# Locating a prescribed band gap among crystals of space group Pm that contain nitrogen

Which of 9 crystals of space group Pm that contain nitrogen has a band gap of 1.36 eV, to within 0.09 eV? To answer this, candidates are calculated one after another with PBEsol, using the unnamed code. Earlier calculations provide the mean nearest-neighbour distance for every candidate, as set out in the following table.

```
candidate    mean nearest-neighbour distance (Å)
ZrHfSi3GeN8                                 1.81
AlIn2SbN2                                   2.15
ZrHfSi4N8                                   1.78
ZrSi2Ge3N8                                  1.79
Ta2WCN2                                     2.07
HfSi4CN8                                    1.67
HfTiSi4N8                                   1.77
GaIn3SbN3                                   2.06
Si4GeSnN8                                   1.76
```

For crystals of space group Pm that contain nitrogen, a larger mean nearest-neighbour distance has mostly been accompanied by a smaller band gap in earlier results. This relation is used to direct the search.

The search started from Si4GeSnN8, for which the calculated band gap is 2.72 eV.

The last result is too high, so a crystal with a larger mean nearest-neighbour distance was taken next: GaIn3SbN3, with a mean nearest-neighbour distance of 2.06 Å. It gave 0.00 eV.

Since the value falls short of the target, the next candidate was chosen with a smaller mean nearest-neighbour distance. This is ZrHfSi3GeN8, at 1.81 Å, and the result was 2.19 eV.

The search has concluded without a match. On the basis of the results so far and the rule that guided the search, the wanted crystal should have a mean nearest-neighbour distance between 1.81 Å and 2.06 Å, but none of the untried candidates falls in that interval. The closest result was that of ZrHfSi3GeN8, at 2.19 eV.